This search covers 12 crystals that contain aluminium. We seek a bulk modulus of 40.6 GPa within 6.0 GPa. Each candidate is calculated in turn with PBEsol in the unnamed plane-wave code. Earlier calculations provide the following values of volume per atom.

| candidate | structure | volume per atom (Å³) |
|---|---|---|
| Al2GaCd3Bi3Te3 | Cm | 32.939 |
| Al5As4P | Imm2 | 22.337 |
| Al7As6P | R3 | 22.477 |
| Al2CoNi | P4/mmm | 11.527 |
| Ti3Ta3Al2C4 | P-3m1 | 12.718 |
| Sc2AlGaO6 | R3 | 10.318 |
| Sc3Al3GaIn4BN12 | P3 | 12.492 |
| Al3InSbAs3 | Cm | 25.563 |
| Al3W2 | I4/mmm | 15.213 |
| Ta2Al3C4 | P6_3/mmc | 11.054 |
| AlWSe4 | C2/m | 20.707 |
| Al2SnO5 | Cmcm | 11.024 |

Among crystals that contain aluminium, those with a larger volume per atom mostly have a lower bulk modulus, according to earlier results. The search uses this trend. A first calculation, for Al7As6P, gives 74.3 GPa. Since the value is too high, we try Al3InSbAs3. Its volume per atom of 25.563 Å³ is larger. The result is 62.1 GPa. The last two results suggest, by a linear estimate, a volume per atom of about 31.001 Å³. Al2GaCd3Bi3Te3 is closest among those left, at 32.939 Å³. It yields 41.5 GPa. This crystal matches the target of 40.6 GPa. No further candidates are needed.